We had 13 crystals of three elements and wanted one with a mean nearest-neighbour distance of 1.67 Å, give or take 0.04 Å. Each candidate took its own r2SCAN calculation in VASP 6.6.1, one after the other. For every candidate the mean atomic mass was on hand from the start, listed in the table below.

```
candidate         mean atomic mass (u)
MgSiN2 (Pna2_1)                     20
ScBiO3 (R3c)                        60
Si3GeC2 (Cm)                        30
SrLa3Bi2 (Immm)                    154
Be3CoO4 (I-42m)                     19
Zr2NbN3 (P-6)                       53
CuIr2S4 (spinel)                    82
Si5Ge2C3 (Imm2)                     32
NaNiO2 (R-3m)                       28
BaPH (R3m)                          56
In3As2N (I-4m2)                     85
LiAlAg2 (Pm-3m)                     62
NiRuSi2 (Pmn2_1)                    54
```

Earlier work on crystals of three elements had shown that a higher mean atomic mass mostly meant a larger mean nearest-neighbour distance, so we chose accordingly.

1. Our first calculation was for MgSiN2 and gave a mean nearest-neighbour distance of 1.82 Å.
2. To bring the value down, the next pick had a lower mean atomic mass. It was Be3CoO4, whose mean atomic mass was 19 u, and the result was 1.70 Å.

That matched the target of 1.67 Å, and the search ended after two runs.